Pressure of I (Pm-3m) as a function of volume per atom

The aim was to find the volume per atom for which the pressure of I (Pm-3m) equals -0.7 GPa within 0.2 GPa. All runs used PBE in the unnamed code. Calculations are available only at the following settings: 17.96, 28.38, 31.719, 35.058, 38.397, 41.767, 44.963 and 46.597 Å³.

At 38.397 Å³, the calculation gives 2.3 GPa.

Because a smaller volume means a higher pressure, a value that is too high indicates on which side the target lies. The next run was therefore made at 41.767 Å³ and yielded 0.0 GPa.

The last step went in the right direction but not far enough, so the next run was made further on, at 44.963 Å³. It gives -0.8 GPa.

This lies within the tolerance of the target value, and the search therefore stops here.